Target for this search: a minimum direct gap of 3.0 eV, within 0.1 eV, among 8 crystals that contain nitrogen. The candidates are calculated one by one with revPBE in GPAW 26.7.0. Prior to these calculations, all structures had been relaxed using PBEsol.

The mean atomic mass is already known for every candidate and is listed below.

| candidate | mean atomic mass (u) |
|---|---|
| BN (wurtzite) | 12.41 |
| Ga2InN3 (P6_3mc) | 49.38 |
| Al4GaInN6 (Cm) | 31.38 |
| Ba2TaGaN4 (P4mm) | 72.67 |
| YScGaN3 (Imm2) | 40.93 |
| GaAlN2 (R-3m) | 31.18 |
| YScInN3 (Imm2) | 48.45 |
| HfSi4GeN8 (Pm) | 33.97 |

For crystals that contain nitrogen, previous results indicate that the minimum direct gap is mostly smaller when the mean atomic mass is higher. This is used to order the candidates. The first calculation, for YScGaN3, yielded 1.7 eV. The result falls short of the target. The next candidate is therefore Al4GaInN6, whose mean atomic mass is lower at 31.38 u. Its result was 2.4 eV. Too low. Following the rule of thumb, GaAlN2 was chosen next for its lower mean atomic mass of 31.18 u, and it gave 3.0 eV. The result matches the target of 3.0 eV, so this is the crystal that was looked for. The search took three runs.